Target: a density of 4.082 g/cm³ within 0.200 g/cm³, among 14 crystals that contain oxygen. Each candidate is calculated in turn with vdW-DF2 in SIESTA 5.4.2.

The table gives the mean atomic mass, already known, for every candidate.

| candidate | mean atomic mass (u) |
|---|---|
| Ca2ZnCdO4 (P-42m) | 40.2 |
| LiTaO3 (R-3c) | 47.2 |
| ZnO (zinc blende) | 40.7 |
| La2LuScO6 (P3m1) | 59.4 |
| MgO (zinc blende) | 20.2 |
| TaNbO5 (Pmc2_1) | 50.6 |
| NaH2IO2 (Cmcm) | 30.7 |
| ScTaSi2O8 (I-4m2) | 34.2 |
| BaSrHf2O6 (Fm-3m) | 67.8 |
| Mg3Zn5O8 (Pm) | 33.0 |
| KTaO3 (cubic perovskite) | 53.6 |
| Si2GeO6 (C2) | 25.0 |
| TiIrRu2O8 (P2/m) | 47.5 |
| Hf8O13 (R-3) | 77.9 |

Earlier results for crystals that contain oxygen show that a higher mean atomic mass mostly goes with a higher density. This guides the choice among the candidates.

1. Starting with NaH2IO2 gives 3.406 g/cm³.
2. To bring the value up, ScTaSi2O8 with a higher mean atomic mass (34.2 u) is calculated next: 5.146 g/cm³.
3. The last two results, joined by a straight line, reach the target at a mean atomic mass of about 32.1 u. Of the remaining crystals, Mg3Zn5O8 with 33.0 u is closest. It gives 4.056 g/cm³.

This crystal meets the target 4.082 g/cm³ within the tolerance and ends the search after three runs.